We search for the share of S replaced by Se that brings the lattice parameter c of LiGaS2 (I-42d) to 10.35 Å. The tolerance is 0.03 Å. All runs use PBEsol in the unnamed plane-wave code. The settings available for runs are 0, 25, 50, 75 and 100 %, and no others.

We start at 75 %. The result is 10.63 Å. This is too high. One run does not show which way to go. A second run at 50 % gives 10.49 Å.

A straight line through the last two runs reaches the target at about 25 %. The nearest available setting is 25 %. It gives 10.35 Å. The run at 25 % gives 10.35 Å, which meets the target of 10.35 Å. The search took three runs.